The task is to find, among 13 crystals of three elements, a crystal whose minimum direct gap lies within 0.080 eV of 0.538 eV. Candidates are calculated one after the other with optB88-vdW in VASP. The calculations start from structures that had been relaxed beforehand with rVV10. The mean atomic mass of each candidate is already known and is listed below.

| candidate | structure | mean atomic mass (u) |
|---|---|---|
| GeSnTe2 | Pmn2_1 | 111.6 |
| Ge4Se3S | Pm | 69.9 |
| In2Ge2O5 | P-3m1 | 50.5 |
| AlB2N3 | Amm2 | 15.1 |
| Lu2Ge2O5 | P-3m1 | 63.9 |
| WMoSe4 | P-3m1 | 99.3 |
| ScB2N3 | Amm2 | 18.1 |
| CdSn5O6 | Pm | 66.8 |
| WMoS4 | P-3m1 | 68.0 |
| CdSn5S6 | Pm | 74.9 |
| Sn4Se3S | Pm | 93.0 |
| WMoO6 | Pm | 47.0 |
| WMoTe4 | P-3m1 | 131.7 |

Since earlier results for crystals of three elements show that those with a higher mean atomic mass mostly have a smaller minimum direct gap, the mean atomic mass of each candidate offered a guide to where its minimum direct gap would lie.

CdSn5O6 is calculated first. Its minimum direct gap is 1.423 eV.

This is too high, so a crystal with a higher mean atomic mass is next: GeSnTe2, whose mean atomic mass is 111.6 u. It gives 0.391 eV.

The last two results, joined by a straight line, point to a mean atomic mass of about 105.2 u. Running WMoSe4 (99.3 u), the nearest remaining, gives 1.156 eV.

For reference, the mean atomic mass sought lies in the interval from 99.3 u to 111.6 u, as follows from the results so far and the rule used to choose candidates. The untried candidates all lie outside this interval. The search therefore closes without a match, and the closest computed value is 0.391 eV, for GeSnTe2.